**ZrHf3O8 (P1): setting the effective electron mass with the biaxial strain in the (001) plane**

We want to find the biaxial strain in the (001) plane at which ZrHf3O8 (P1) has an effective electron mass of 2.055 mₑ, give or take 0.020 mₑ. To find it, we run PBE calculations in CP2K 2026.2. The atomic positions and cell shapes were relaxed in advance, using r2SCAN. The available settings are limited to -0.75, 0, +0.75 and +1.5 %.

We start at -0.75 % and get 1.741 mₑ.
The first run already used a setting at one end of the range, and its result came out too low. That leaves only the settings on one side, so the next run uses 0 %, which gives 1.885 mₑ.
The last two runs, joined by a straight line, put the target at roughly +0.89 %. At +0.75 %, the closest setting to that, the result is 2.043 mₑ.
The result is close enough to the target, so we are done after three runs.